This search covers 11 sheets that contain tungsten. The target is an ionisation energy of 4.63 eV, with a tolerance of 0.10 eV, and I calculate the candidates singly with HSE06@PBE in GPAW. The crystal structures used here had already been relaxed with rev-vdW-DF2 before I ran these calculations. Here are the known values of the band gap for the candidates, taken from earlier calculations.

| candidate | form | band gap (eV) |
|---|---|---|
| WTeSe | single layer | 1.938 |
| WMoTe3Se | 2 layers | 1.378 |
| WMoTe4 | 3 layers | 1.267 |
| WBr2O2 | 2 layers | 1.843 |
| WS2 | 5 layers | 1.587 |
| WMoSe4 | 2 layers | 1.778 |
| WSe2 | 2 layers | 1.862 |
| WMoTe2Se2 | 2 layers | 1.517 |
| WMoBr4O4 | 2 layers | 2.168 |
| WCl2O2 | 2 layers | 3.293 |
| WTe2 | turned 180°, Te over W | 1.338 |

Earlier results for sheets that contain tungsten show that those with a larger band gap mostly have a higher ionisation energy, and I used this to guide my choice.

1. The first candidate is WS2, with an ionisation energy of 5.33 eV.
2. Since the result is too high, I moved to WTe2, whose band gap is smaller at 1.338 eV. The result is 4.65 eV.

I therefore ended the search here, since this is the crystal I set out to find.